Calculations with PBEsol in GPAW 26.7.0 were used to determine at which biaxial strain in the (001) plane the density of states near the Fermi level of ZrCoMoSi2 (I-4m2) came to 0.933 states/eV per atom, within 0.006 states/eV per atom. Only the settings -0.5, 0, +0.5 and +1 % were available for the runs.

A first run was made at 0 % and gave 0.974 states/eV per atom. Too high a value had been obtained, and with only one run the direction was unclear. At -0.5 %, the second run gave 0.935 states/eV per atom. This met the target within the tolerance, which concluded the search.